The maximum atomic spin moment across crystals that contain chromium and the search for a match

Using PBEsol in GPAW, we went through 12 crystals that contain chromium one candidate at a time, looking for one with a maximum atomic spin moment of 1.98 μB, within 0.08 μB. Each candidate's volume per atom is already available from earlier calculations, and we list these values here.

```
candidate	structure	volume per atom (Å³)
Zn2CrFe	P4/mmm	12.8
BaNbCrPbO6	F-43m	12.5
Zn2Cr3Au	P-3m1	14.7
CrFeB2	Pmc2_1	8.1
CrFe3	R-3m	11.0
ZnCr2Se4	spinel	20.2
Mg2CrB6	P6/mmm	8.8
Nb5CrGa2	P-4m2	16.0
CrCuSnS4	Imma	18.3
CrGe2Se3	Immm	20.2
VCrSb2	P-3m1	19.5
MnCrTe2	P-3m1	20.8
```

Among crystals that contain chromium, a larger volume per atom has mostly gone together with a larger maximum atomic spin moment in earlier results. This trend guides which candidate we try next.

For Zn2CrFe, the first candidate, we obtain 2.63 μB. This is too high, so we turn to a crystal with a smaller volume per atom: Mg2CrB6, whose volume per atom is 8.8 Å³. It gives 1.19 μB. From a linear estimate based on the last two results, the target corresponds to a volume per atom near 11.0 Å³. The closest remaining candidate is CrFe3 (11.0 Å³), which yields 1.96 μB. This is close enough to 1.98 μB to satisfy the tolerance, and we take this crystal as the result.